The task here is to find the biaxial strain in its plane at which GaIn3Se3S (single layer) has a film height of 5.30 Å, allowing 0.01 Å either way. The calculations use PBEsol in VASP. The settings at which I am able to carry out runs are -1.5, -0.75, 0, +0.75 and +1.5 %.

I begin at 0 %, which gives 5.37 Å. That is too high, and a single run does not tell me which way to go, so I make a second run at +1.5 %. It gives 5.30 Å. That is close enough to the target of 5.30 Å, and I stop after two runs.